Find the pressure that brings the density of CsLiZnF4 (P4/mmm) to 4.3 g/cm³ within 0.1 g/cm³. Calculations use PET-OMAD-S in UPET 0.3.1. Only 0, 2, 4, 6 and 8 GPa may be used as settings for the runs.

A first calculation at 8 GPa yields 4.8 g/cm³. At present the value is too high. It is known that pressure raises the density, so the search moves to 4 GPa. This gives 4.5 g/cm³. Linearly, the target would lie at about 1.3 GPa. The closest setting available is 2 GPa. It gives 4.3 g/cm³. This is within the tolerance of the target, so the search ends here.